A crystal with a set electron affinity, sought among films that contain indium

The task is to find, among 10 films that contain indium, a crystal whose electron affinity is 3.187 eV, with a tolerance of 0.060 eV. Each candidate is calculated in turn using PBEsol in SIESTA. The calculations use structures that had previously been relaxed with r2SCAN. Each candidate's band gap, known from earlier work of this kind, is given in the table that follows.

```
candidate            crystal structure   film  band gap (eV)
Ga2In3Sb2As3(11-20)                R3m  6.5 Å          0.350
ScInO3(11-20)                     P3m1  6.7 Å          1.989
In3AsP2(11-20)                    P3m1  6.3 Å          0.611
GaIn4As5(11-20)                    R3m  4.2 Å          1.678
In5P3N2(11-20)                     R3m  3.9 Å          1.633
ScInN2(11-20)                     P3m1  7.1 Å          1.409
InAlN2(11-20)                      R3m  8.3 Å          0.825
YSc2AlInN5(010)                   Imm2  9.2 Å          0.855
InAgSe2(110)                     I-42d  8.8 Å          1.191
AlInSbP(11-20)                     R3m  4.3 Å          1.718
```

Within films that contain indium, earlier calculations suggest that a larger band gap usually comes with a smaller electron affinity. That tendency guides which candidate is tried next.

The search begins with In5P3N2(11-20), for which the calculation gives 3.687 eV.

That is too high, so the next candidate is a crystal with a larger band gap: ScInO3(11-20), whose band gap is 1.989 eV. It gives 3.185 eV.

The result fits the target, so this is the crystal in question. In all, two runs were made.